One by one, 11 crystals of space group P-6m2 that contain antimony are calculated with PBE in VASP, with the goal of finding a density of 5.880 g/cm³ within 0.100 g/cm³.

We start from the mean atomic mass of the candidates, which is known and listed here.

| candidate | mean atomic mass (u) |
|---|---|
| Ag3Sb2 | 113.43 |
| ScSbSe3 | 80.73 |
| Al4B3Sb | 32.76 |
| TiGaSb | 79.78 |
| In3Sb2As | 110.48 |
| Al3B2Sb | 37.39 |
| CuSbSe4 | 83.53 |
| GaSbTeSe2 | 95.41 |
| B3Sb2P | 51.15 |
| Sb2As2C | 81.08 |
| AlIn3Sb2 | 102.49 |

Within crystals of space group P-6m2 that contain antimony, earlier results link a higher mean atomic mass to a higher density in most cases, which offers a guide for the search.

1. A first calculation on Al3B2Sb yields 3.749 g/cm³.
2. That falls short of the target, which points to a higher mean atomic mass. The next candidate is CuSbSe4 (83.53 u), and it yields 6.012 g/cm³.
3. Fitting a straight line to the last two results places the target at a mean atomic mass of about 80.84 u. Among those left, ScSbSe3 with 80.73 u comes closest, and the calculation returns 5.326 g/cm³.
4. Being below the target, this result leads us to Sb2As2C, which has a higher mean atomic mass of 81.08 u. The calculation returns 5.330 g/cm³.

Taken together, the results so far and the rule that guided the search place the wanted crystal at a mean atomic mass between 81.08 u and 83.53 u. None of the untried candidates falls in that range, so the search ends here without a match. The closest result came from CuSbSe4, with 6.012 g/cm³.